Screening of crystals that contain aluminium by minimum direct gap

Target: minimum direct gap of 5.363 eV, within 0.100 eV, among 14 crystals that contain aluminium. Method PBEsol, program VASP 6.6.1, one candidate per run. For every candidate the mean atomic mass is known beforehand. It is given below.

```
candidate   structure  mean atomic mass (u)
YSc2Al3N6        Amm2                  28.7
La2YAlO6         P3m1                  49.0
AlAgPt2F12        P-1                  47.1
AlGa6As7          R3m                  69.3
Li3Al2GaO6       C2/m                  20.0
Al2GaBAs4        Pmm2                  54.3
Mg2AlAgTe4      I-42m                  86.7
Al2InAs3         C222                  65.6
AlInC3N6          R3c                  23.8
Al2GaBN4          I-4                  23.8
AlIn6As3P4        R3m                  76.0
TaAlPb2O6      P4/mmm                  71.8
Al3GaSb3As         Cm                  73.9
AlGa3Sb2P2       Pmm2                  67.7
```

The selection was guided by earlier results for crystals that contain aluminium, according to which those with a higher mean atomic mass mostly have a smaller minimum direct gap. First run, AlInC3N6: minimum direct gap 2.352 eV. This is too low, so a crystal with a lower mean atomic mass is taken next: Li3Al2GaO6, with 20.0 u. It gives 5.355 eV. With this result the search ends, since this crystal is the one being looked for.